Which of 12 crystals with the half-Heusler structure has a density of 8.4 g/cm³, within 0.2 g/cm³? The density is calculated for one candidate at a time with PET-OMat-S in UPET 0.3.1. Each candidate's mean atomic mass, known in advance, is given below.

| candidate | mean atomic mass (u) |
|---|---|
| MnCoS | 48.64 |
| MnNiSb | 78.46 |
| GdNiSb | 112.57 |
| MnAuSi | 93.33 |
| ScCoTe | 77.16 |
| TiCoBi | 105.26 |
| ScPtSb | 120.60 |
| MnClF | 36.46 |
| MgCuN | 33.95 |
| MgNiBi | 97.33 |
| HfCoBi | 148.80 |
| ZrCoBi | 119.71 |

Among crystals with the half-Heusler structure, a higher mean atomic mass has mostly gone with a higher density in earlier results. The choice of candidates follows this rule. Calculation begins with MnClF, whose density is 3.6 g/cm³. To raise the result, GdNiSb, with a higher mean atomic mass of 112.57 u, is calculated next: 8.5 g/cm³. This crystal is therefore the one sought, and the search ends.